# Hafnium vacancies: selection by defect formation energy

This report covers a search among 14 hafnium vacancies for a defect formation energy of 2.109 eV within 0.200 eV. Each candidate is calculated separately with PBE in VASP 6.6.1. For each candidate, the outward shift of the neighbours from earlier calculations is as follows.

```json
[
  {"candidate": "Hf2Ge", "crystal structure": "I4/mcm", "defect": "Hf vacancy, −2% biaxial strain in the (001) plane, cell of 23 atoms", "mean outward shift of neighbours (Å)": -0.011},
  {"candidate": "ZrHfC2", "crystal structure": "P4/mmm", "defect": "Hf vacancy, cell of 31 atoms", "mean outward shift of neighbours (Å)": 0.111},
  {"candidate": "HfMoC", "crystal structure": "P3m1", "defect": "Hf vacancy, cell of 26 atoms", "mean outward shift of neighbours (Å)": 0.121},
  {"candidate": "ZrHfN2", "crystal structure": "P-6m2", "defect": "Hf vacancy, cell of 35 atoms", "mean outward shift of neighbours (Å)": 0.115},
  {"candidate": "BaHfFe2Si2", "crystal structure": "P4mm", "defect": "Hf vacancy, cell of 23 atoms", "mean outward shift of neighbours (Å)": -0.019},
  {"candidate": "BaHfAl4", "crystal structure": "R3m", "defect": "Hf vacancy, +1% biaxial strain in the (111) plane, cell of 23 atoms", "mean outward shift of neighbours (Å)": 0.047},
  {"candidate": "Hf10CuSn7", "crystal structure": "P-31m", "defect": "Hf vacancy (14-fold site), cell of 35 atoms", "mean outward shift of neighbours (Å)": -0.018},
  {"candidate": "Zr2HfTiN4", "crystal structure": "P4/mmm", "defect": "Hf vacancy, cell of 31 atoms", "mean outward shift of neighbours (Å)": 0.064},
  {"candidate": "HfWN2", "crystal structure": "P-6", "defect": "Hf vacancy (6-fold site), cell of 35 atoms", "mean outward shift of neighbours (Å)": 0.056},
  {"candidate": "Hf3CN2", "crystal structure": "I4/mmm", "defect": "Hf vacancy (next to 1 C and 5 N), cell of 29 atoms", "mean outward shift of neighbours (Å)": 0.123},
  {"candidate": "HfTaN2", "crystal structure": "P-6m2", "defect": "Hf vacancy, cell of 35 atoms", "mean outward shift of neighbours (Å)": 0.064},
  {"candidate": "Hf2S", "crystal structure": "P6_3/mmc", "defect": "Hf vacancy, cell of 23 atoms", "mean outward shift of neighbours (Å)": 0.005},
  {"candidate": "CaMg4Hf", "crystal structure": "P-6m2", "defect": "Hf vacancy, cell of 35 atoms", "mean outward shift of neighbours (Å)": 0.066},
  {"candidate": "Hf6AlSiC4", "crystal structure": "P-6m2", "defect": "Hf vacancy (site 1 of 3), cell of 35 atoms", "mean outward shift of neighbours (Å)": 0.151}
]
```

Earlier results for hafnium vacancies show that those with a larger outward shift of the neighbours mostly have a higher defect formation energy. This guides the choice of candidates.

1. The search begins with the Hf vacancy in Hf3CN2, for which the result is 3.018 eV.
2. Too high. Moving to a smaller outward shift of the neighbours, the Hf vacancy in ZrHfC2 (0.111 Å) is calculated and yields 9.037 eV.
3. The result for the Hf vacancy in ZrHfC2 moved away from the target, against the rule of thumb. Outward shift of the neighbours is therefore not the only factor. The search continues. Since the result is above target, the Hf vacancy in Hf10CuSn7 is chosen for its smaller outward shift of the neighbours of -0.018 Å. It gives 2.002 eV.

The search ends here with this crystal. Total: three runs.